## Setting the minimum direct gap of KNaTa2O6 (Amm2) by means of the pressure

The question here is at which pressure the minimum direct gap of KNaTa2O6 (Amm2) reaches 2.38 eV, within 0.01 eV. I answered it with PBEsol calculations in VASP. I could run the calculations only at the following settings: 0, 2.5, 5, 7.5 and 10 GPa.

I began at 0 GPa, which gave 2.32 eV. At the extreme setting used first, the result came out too low. This left settings on one side only, and the following run, at 5 GPa, gave 2.38 eV. With this value inside the tolerance, I ended the search, having made two runs.